## Searching crystals of 5 elements for a wanted band gap

The target was a band gap of 1.62 eV, within 0.10 eV. The candidates were 11 crystals of 5 elements. I calculated one at a time, with PBEsol in GPAW. All crystal structures come from an earlier relaxation with PBE. The mean atomic mass is already known for every candidate. Here it is:

\begin{tabular}{lrr}
\hline
candidate & structure & mean atomic mass (u) \\
\hline
K2Na2Pb2P3N & Fmm2 & 64.6 \\
BaSrFeBiSe6 & F-43m & 96.4 \\
AlGaIn2As2N2 & Pm & 63.0 \\
NaTeH6O6F & R3 & 18.1 \\
Al2Ga2AsP2N & Pm & 43.0 \\
Ba2Ti4SnPbO12 & Amm2 & 49.2 \\
SrCaTiSnO6 & I-4 & 39.0 \\
TiSi2GeN4O2 & P1 & 26.5 \\
NaLi2CuMoSe4 & P-42m & 56.9 \\
SrCaTiSnO6 & Pmmm & 39.0 \\
ScAlGaInSe6 & Cm & 73.0 \\
\hline
\end{tabular}

I chose by mean atomic mass. In earlier results for crystals of 5 elements, crystals with a higher mean atomic mass mostly have a smaller band gap. I started with SrCaTiSnO6 (I-4), which gave 2.84 eV. The result was above the target. So I went to a higher mean atomic mass and chose NaLi2CuMoSe4 (56.9 u). That gave 0.00 eV. The last two results, on a straight line, call for a mean atomic mass near 46.7 u. Among the remaining crystals, Ba2Ti4SnPbO12 is closest with 49.2 u. Its result was 1.66 eV. This one fits, so I stopped here.